The task is to pick out, from 9 crystals of space group C2/m that contain silicon, one that has a maximum zone-centre phonon frequency without LO shift of 389.8 cm⁻¹ within 5.0 cm⁻¹. We calculate the maximum zone-centre phonon frequency without LO shift for a single candidate at a time with PET-MAD-S 1.6, run in UPET 0.3.1. The bulk modulus of each candidate is already known from earlier calculations, and the table below lists it.

| candidate | bulk modulus (GPa) |
|---|---|
| Hf3SiSe8 | 63.21 |
| WMoSi4 | 196.28 |
| K2SiPbTe4 | 27.80 |
| WMoSi2Ge2 | 184.59 |
| NbMo2Si6 | 173.08 |
| NbW2Si6 | 181.94 |
| TiWSi4 | 157.41 |
| W3Si4Ge2 | 189.81 |
| W2MoSi6 | 198.35 |

A helpful pattern comes from earlier results for crystals of space group C2/m that contain silicon: when the bulk modulus is higher, the maximum zone-centre phonon frequency without LO shift is mostly higher too. We use this to decide where to look.

To get started, we calculate W3Si4Ge2 and obtain 416.3 cm⁻¹. The result is too high. Following our rule, we turn to NbMo2Si6, which has a lower bulk modulus of 173.08 GPa, and obtain 404.5 cm⁻¹. From a linear estimate based on the last two results, the target lies at a bulk modulus of about 152.24 GPa. Among those left, TiWSi4 is nearest (157.41 GPa) and gives 389.2 cm⁻¹. That is close enough to 389.8 cm⁻¹, which makes this crystal the one we wanted. We needed three runs to find it.